We search for the biaxial strain in the (0001) plane that gives La4Zr3O12 (R-3) a volume per atom of 14.05 Å³ within 0.01 Å³. The volume per atom is calculated with MACE-MPA-0 in MACE. Only the settings -1, -0.5, 0, +0.5 and +1 % are available for calculation.

Starting at 0 %, the result is 14.11 Å³. The last result was too high. The relevant physical fact is that stretching a crystal usually gives it more volume. Accordingly, -0.5 % was chosen next. This run gave 14.05 Å³. The deviation from 14.05 Å³ is within the tolerance. In total, the search took two runs.